# Adjusting pressure to set the density of ZrSnSe4 (Cmmm)

Calculations with rev-vdW-DF2 in CP2K were used to find the pressure that brings the density of ZrSnSe4 (Cmmm) to 5.70 g/cm³ within 0.02 g/cm³. Within this data set, the setting takes the values 0, 1.5, 3, 4.5 and 6 GPa only.

A first run was made at 0 GPa. It gives 5.21 g/cm³.

The result is too low. The side of the next step is fixed by the fact that pressure raises the density, and the run at 1.5 GPa gave 5.35 g/cm³.

The value approached the target but did not reach it. The next run, at 3 GPa, yields 5.47 g/cm³.

A linear estimate based on the last two runs gives about 5.9 GPa. Of the available settings, 6 GPa is closest. It yields 5.69 g/cm³.

This is within the tolerance, and the search ends after four runs.